Looking for a crystal with a chosen volume per atom among crystals that contain potassium

In this part I wanted to find out which of 12 crystals that contain potassium has a volume per atom of 31.306 Å³, within 0.700 Å³. I calculated the volume per atom for one candidate at a time with PBE in VASP 6.6.1.

Before calculating anything, I listed the known mean atomic mass of every candidate.

```
candidate                  mean atomic mass (u)
KLaTi2O6 (Amm2)                              37
K3Ca3CoSb4 (P6_3mc)                          71
K2PtSi2 (P-3m1)                              66
K2PH4N (Pm)                                  16
K2PtCl4 (P4/mmm)                             59
K2VTlF6 (Fm-3m)                              45
KCdCO3F (P-6m2)                              33
KMgSb (P4/nmm)                               62
K4Ni6AuSi2 (R-3m)                            59
KHgCl3 (cubic perovskite)                    69
KMn4Sn2 (I4/mcm)                             71
KNi2PBr (I4mm)                               53
```

Among crystals that contain potassium, a higher mean atomic mass mostly goes with a larger volume per atom, according to earlier results. This helped me decide which candidate to try. The first candidate I calculated was K2PtSi2, and its volume per atom came out as 38.306 Å³. To bring the result down, I went to KNi2PBr, which has a lower mean atomic mass (53 u). Its result was 20.476 Å³. I drew a straight line through my last two results, which reaches the target at a mean atomic mass of roughly 61 u. I therefore chose KMgSb, whose mean atomic mass is 62 u, and got 32.591 Å³. This was too high, so I chose a crystal with a lower mean atomic mass next: K2PtCl4, whose mean atomic mass is 59 u. It gave 30.844 Å³. This crystal is the one I was looking for, so the search ended there.